Tuning the formation energy of GaCuBr4 (C2/m) by share of Br replaced by I

Calculations with vdW-DF-cx in SIESTA are used to determine the share of Br replaced by I at which GaCuBr4 (C2/m) has a formation energy of -0.872 eV/atom, within 0.009 eV/atom. Calculations are available only at 0, 25, 50, 75 and 100 %, so the question can be answered only for these settings.

The search begins at 75 %, where the result is -0.726 eV/atom.

Because the value exceeds the target and one run gives no direction, the next calculation is made at 25 %, with the result -0.814 eV/atom.

Since the last step did not go far enough, the setting is moved further in the same direction, to 0 %, where the result is -0.875 eV/atom.

That value is acceptable, and the search is complete.

By interpolation between the runs, the value of exactly -0.872 eV/atom corresponds to about 1.2 %.